Screening of crystals with the half-Heusler structure for a target minimum optical phonon frequency

It was to be determined which of 12 crystals with the half-Heusler structure has a minimum optical phonon frequency of 105.06 cm⁻¹ within 5.00 cm⁻¹. Candidates were calculated one after the other using UPET 0.3.1 at the PET-OMat-S level.

The table below gives the mean nearest-neighbour distance of each candidate, as obtained in earlier calculations.

```json
[
  {"candidate": "TaFeSb", "mean nearest-neighbour distance (Å)": 2.5778},
  {"candidate": "ZrPdGe", "mean nearest-neighbour distance (Å)": 2.6726},
  {"candidate": "InNiSn", "mean nearest-neighbour distance (Å)": 2.6984},
  {"candidate": "GaAgSi", "mean nearest-neighbour distance (Å)": 2.6463},
  {"candidate": "LuPtBi", "mean nearest-neighbour distance (Å)": 2.8857},
  {"candidate": "YPtSn", "mean nearest-neighbour distance (Å)": 2.8825},
  {"candidate": "NbFeSb", "mean nearest-neighbour distance (Å)": 2.5813},
  {"candidate": "NiIrSi", "mean nearest-neighbour distance (Å)": 2.4068},
  {"candidate": "MnPtAs", "mean nearest-neighbour distance (Å)": 2.6022},
  {"candidate": "VFeSb", "mean nearest-neighbour distance (Å)": 2.5061},
  {"candidate": "ZrCoBi", "mean nearest-neighbour distance (Å)": 2.6973},
  {"candidate": "TaNiSi", "mean nearest-neighbour distance (Å)": 2.4495}
]
```

Since, for crystals with the half-Heusler structure, a larger mean nearest-neighbour distance has mostly been accompanied by a lower minimum optical phonon frequency in earlier results, candidates are chosen with this in view.

The search was started with NiIrSi. Its minimum optical phonon frequency was found to be 177.08 cm⁻¹. Since the last result was too high, a candidate with a larger mean nearest-neighbour distance was taken. For GaAgSi (2.6463 Å), 102.80 cm⁻¹ was obtained. This crystal meets the tolerance and is recorded as the result of the search, which required two runs.